Solving for biaxial strain in the (110) plane: the minimum direct gap of Ta2Cd2O7 (Fd-3m)

At which biaxial strain in the (110) plane does the minimum direct gap of Ta2Cd2O7 (Fd-3m) reach 2.28 eV, within 0.02 eV? PBEsol calculations in GPAW 26.7.0 answer this. Runs are possible at 0, +1.5, +3 and +4.5 %, and at no other setting.

The search begins at +3 %, which gives 2.16 eV. The value is too low. A single run cannot show the direction, so a second run at 0 % follows and gives 2.40 eV.

The last two runs, joined by a straight line, reach the target near +1.5 %. The run at +1.5 %, the nearest setting, returns 2.28 eV. With this run the target 2.28 eV is met within the tolerance. The search is complete after three runs.